# Finding the biaxial strain in the (001) plane that gives Sr2HfTiO6 (Amm2) a chosen volume per atom

Which biaxial strain in the (001) plane gives Sr2HfTiO6 (Amm2) a volume per atom of 13.137 Å³, within 0.030 Å³? Runs with SevenNet-0 in SevenNet 0.13.0 settle it. The available settings are -2, -1, 0, +1 and +2 %, and no others can be run.

The search starts at +1 %, with a result of 13.624 Å³. −1 % comes next, because stretching a crystal usually gives it more volume and the value so far is too high. It gives 13.285 Å³. A linear estimate from the last two runs puts the target near −1.9 %. The closest setting, −2 %, gives 13.119 Å³. This meets the target of 13.137 Å³ within the tolerance, and the search ends after three runs.